Selecting among crystals that contain titanium by density

This section looks for one among 11 crystals that contain titanium with a density of 5.8 g/cm³, within 0.2 g/cm³. Candidates are calculated one at a time with PBEsol in VASP 6.6.1. The table lists each candidate with its mean atomic mass, which is already known.

| candidate | mean atomic mass (u) |
|---|---|
| Ti2FeCo (Heusler) | 52.6 |
| TiTaC2 (P-4m2) | 63.2 |
| TiWSi (P-62m) | 86.6 |
| TiAlCoCu (Pmmm) | 49.3 |
| Ti2Al3NiRu4 (P4mm) | 64.0 |
| TiGe2SnO8 (Cmmm) | 36.7 |
| Hf2TiRuO8 (P2) | 52.8 |
| Ti3AuC (Pm-3m) | 70.5 |
| Ti2AlCu (Cmmm) | 46.6 |
| ZrTiCo2Bi2 (P-4m2) | 112.5 |
| TiTa2NbC4 (P2/m) | 68.8 |

For crystals that contain titanium, a higher mean atomic mass mostly goes with a higher density. The search uses this as a guide.

The search begins with TiTa2NbC4, which gives 10.6 g/cm³. This lies above the target. A crystal with a lower mean atomic mass is tried next: TiGe2SnO8, at 36.7 u. The result is 5.9 g/cm³. This crystal is the one sought. The search took two runs.